## Finding the biaxial strain in the (001) plane that gives SiGe2CN4O2 (P1) a target volume per atom

For SiGe2CN4O2 (P1), I need the biaxial strain in the (001) plane that brings the volume per atom to 10.96 Å³, within 0.03 Å³. The runs use PBEsol in VASP. The available settings are -3, -2, -1 and 0 %, and nothing in between.

I begin with 0 % and get 11.05 Å³. Current result: too high. Because stretching a crystal usually gives it more volume, the next setting is −2 %. It gives 10.74 Å³. Drawing a straight line through the last two results, I expect the target at about −0.6 %. At −1 %, the nearest setting, the result is 10.90 Å³. The search ends without a match. −1 % and 0 % are neighbouring settings whose results bracket 10.96 Å³, yet both miss the tolerance. I keep −1 % as the closest, at 10.90 Å³. Interpolating linearly, 10.96 Å³ would be reached at about −0.6 %.

The table lists every run so far, in the order of execution.

| strain (%) | volume per atom (Å³) |
|---|---|
| 0 | 11.05 |
| −2 | 10.74 |
| −1 | 10.90 |